To find which of 10 point defects in crystals that contain tungsten reaches a defect formation energy of 2.15 eV (within 0.20 eV), I calculated candidates one after the other using PBE in CP2K.

From calculations done before, the outward shift of the neighbours of each candidate is as follows:

| candidate | crystal structure | defect | mean outward shift of neighbours (Å) |
|---|---|---|---|
| WSiGe | I4mm | Ge vacancy, cell of 26 atoms | −0.04 |
| W3TeS5 | – | W vacancy (next to 5 S and 1 Te), sheet, cell of 26 atoms | −0.02 |
| ReWO6 | P4/mmm | W vacancy, cell of 31 atoms | 0.08 |
| NbWS4 | – | S vacancy (next to 1 Nb and 2 W), sheet, cell of 35 atoms | 0.18 |
| NbW2CN2 | P3m1 | W vacancy (next to 3 C and 3 N), cell of 23 atoms | 0.07 |
| W2MoSi6 | C222 | W vacancy, cell of 35 atoms | −0.09 |
| W2MoS6 | – | S-on-Mo antisite, sheet, cell of 36 atoms | 0.06 |
| WS2 | – | S-on-W antisite, sheet, cell of 36 atoms | 0.07 |
| WSeS | – | Se vacancy, sheet, cell of 35 atoms | −0.04 |
| Cr2WP3 | P-6m2 | W-on-Cr antisite, cell of 24 atoms | 0.06 |

The guide here was a trend from earlier results for point defects in crystals that contain tungsten, in which a larger outward shift of the neighbours mostly comes with a higher defect formation energy.

Starting with the S-on-Mo antisite in W2MoS6, I got a defect formation energy of 6.20 eV. To bring the value down, I chose the W vacancy in W3TeS5, with a smaller outward shift of the neighbours of −0.02 Å, and it gave 5.60 eV. That is too high, so the next candidate needed a smaller outward shift of the neighbours: the W vacancy in W2MoSi6, with −0.09 Å. It gave 2.12 eV. Since this is within the tolerance, this crystal is the answer, found after three runs.